Searching crystals of space group P-6m2 for a given formation energy

Among 11 crystals of space group P-6m2, which one has a formation energy of −1.4863 eV/atom to within 0.0600 eV/atom? I find out by calculating candidates one by one with r2SCAN, in the unnamed plane-wave code.

From earlier calculations, the candidates have the mean nearest-neighbour distances shown here.

| candidate | mean nearest-neighbour distance (Å) |
|---|---|
| In2CdGeO6 | 1.986 |
| TiNb3C2N2 | 2.181 |
| Mo2PN | 2.275 |
| LiY6Ag | 3.340 |
| Y2Sc2Si3 | 2.649 |
| V2W3N5 | 2.127 |
| In2CdSnO6 | 2.069 |
| Ca3BiP | 2.898 |
| Nb2Mo3N5 | 2.191 |
| ZrTaN2 | 2.224 |
| W2SiC | 2.298 |

For crystals of space group P-6m2, earlier results show that a higher formation energy mostly comes with a larger mean nearest-neighbour distance. This guides my choice among the candidates. For TiNb3C2N2, the first candidate, the result is −1.0776 eV/atom. Too high. I therefore pick In2CdGeO6, whose mean nearest-neighbour distance is smaller at 1.986 Å, and obtain −1.4866 eV/atom. With this result the crystal matches the target, and I stop.